**Matching a target effective hole mass within crystals that contain zirconium**

Which of 11 crystals that contain zirconium has an effective hole mass of 1.2 mₑ, within 0.1 mₑ? The effective hole mass is calculated with GFN1-xTB in tblite 0.8.0, one candidate at a time. Earlier calculations give the following values of band gap for the candidates.

| candidate | band gap (eV) |
|---|---|
| ZrSi5N8 (Pm) | 1.580 |
| Zr2Se3S (P2_1) | 0.585 |
| Zr3HfS8 (P1) | 0.804 |
| ZrSi4GeN8 (C2/m) | 0.875 |
| ZrSi5N8 (R-3m) | 1.290 |
| ZrS2 (P2_1/c) | 0.755 |
| ZrSi4GeN8 (P1) | 2.033 |
| Zr3HfSe7S (C2) | 0.541 |
| ZrS2 (Pca2_1) | 0.667 |
| ZrSi4GeN8 (R3m) | 1.581 |
| Zr3HfSe2S6 (C2) | 0.738 |

The choice is guided by a trend seen in earlier results for crystals that contain zirconium: where the band gap is larger, the effective hole mass is mostly larger.

We start with Zr3HfSe2S6, which gives 0.5 mₑ. Since the value falls short of the target, we turn to a crystal with a larger band gap, ZrSi5N8 (Pm) (1.580 eV). Its result is 2.1 mₑ. The last value is too high. Choosing a smaller band gap leads to Zr3HfS8, with a band gap of 0.804 eV, which gives 0.7 mₑ. A candidate with a larger band gap should bring the value up. The next one is ZrSi5N8 (R-3m), whose band gap is 1.290 eV, and it gives 1.0 mₑ. Taken together, the results so far and the rule that guided the search place the wanted crystal at a band gap between 1.290 eV and 1.580 eV. None of the untried candidates falls in that range, so the search ends without a match. The closest result was that of ZrSi5N8 (R-3m), at 1.0 mₑ.